Finding a crystal with a chosen density among crystals that contain molybdenum

We have 9 crystals that contain molybdenum and want the one whose density is 4.64 g/cm³, give or take 0.30 g/cm³. Each candidate is calculated separately with RPBE in VASP.

For each candidate the mean atomic mass is already available:

```
candidate,structure,mean atomic mass (u)
AgMo,Cmmm,101.91
AlFeMo,I4mm,59.59
TaMoC2,R-3m,75.23
WMo2TeO12,P4,43.46
NbMoN2,P-6m2,54.22
Ta3MoC2,P3m1,110.47
Ti2Al5Mo,P4/mmm,40.82
W2MoSi6,C222,70.24
TiMoC,R3m,51.94
```

A rule of thumb from earlier work on crystals that contain molybdenum: where the mean atomic mass is higher, the density is mostly higher. This guides the choice here.

The first candidate is AlFeMo, and its density comes out at 7.35 g/cm³. We are above the target, so I chose Ti2Al5Mo, which has a lower mean atomic mass (40.82 u). The calculation gives 4.23 g/cm³. The linear estimate through the last two runs is a mean atomic mass near 43.29 u. The best match left is WMo2TeO12, with 43.46 u, giving 5.15 g/cm³. Here is where things stand after three runs: no match. The rule we searched by, together with what the runs gave, puts the mean atomic mass of the wanted crystal somewhere from 40.82 u to 43.46 u. None of the remaining untried candidates sits in that range. Of everything computed, Ti2Al5Mo came nearest, with 4.23 g/cm³.